## Finding the pressure that gives VSi5C6 (P-4m2) a target change in volume per atom

We looked for the pressure that brings the change in volume per atom of VSi5C6 (P-4m2) to -2.1 % (tolerance 0.2 %), calculating with PBEsol in VASP 6.6.1. We can carry out calculations at 2.5, 5, 7.5 and 10 GPa, and at no other settings.

We started at 7.5 GPa, which gives -3.2 %. The value lies below the target, so a second point at 5 GPa was calculated to fix the direction. It gives -2.2 %. That is within the tolerance of the target, so the search stops here.